Here we search 12 films that contain oxygen for an ionisation energy of 5.817 eV, allowing 0.200 eV. The calculations use PBE+D3 in VASP and treat one candidate at a time. All structures had first been relaxed with PBEsol, and the calculations were then done on those structures.

The following table gives the band gap for each candidate, as obtained in earlier calculations.

\begin{tabular}{lrrr}
\hline
candidate & crystal structure & film & band gap (eV) \\
\hline
Ba2PbO4(001) & I4/mmm & 6.6 Å & 1.6 \\
InCu3O2(0001) & R-3m & 13.0 Å & 0.3 \\
Cu2O(111) & Pn-3m & 7.3 Å & 0.6 \\
GeO2(100) & rutile & 4.4 Å & 2.7 \\
MgZnO2(11-20) & P3m1 & 9.8 Å & 2.1 \\
KCaCO3F(11-20) & P-6m2 & 12.7 Å & 4.1 \\
GaInO3(0001) & R-3 & 18.8 Å & 1.8 \\
SiO2(001) & P4\_12\_12 & 5.3 Å & 3.4 \\
TeO2(001) & P4\_32\_12 & 7.4 Å & 3.5 \\
CaSb2O6(11-20) & P-31m & 7.9 Å & 1.7 \\
CdSO4(100) & Pmn2\_1 & 13.0 Å & 3.0 \\
Li2CdSiO4(100) & C2/m & 4.8 Å & 2.2 \\
\hline
\end{tabular}

Among films that contain oxygen, a larger band gap has mostly gone together with a higher ionisation energy in earlier results. This helps us decide which candidate to try next.

1. The first candidate is SiO2(001), and its ionisation energy comes out as 7.769 eV.
2. Since the value is too high, the next candidate should have a smaller band gap. We take MgZnO2(11-20), with 2.1 eV, which gives 5.690 eV.

With this, the target of 5.817 eV is met, and the search among the crystals ends.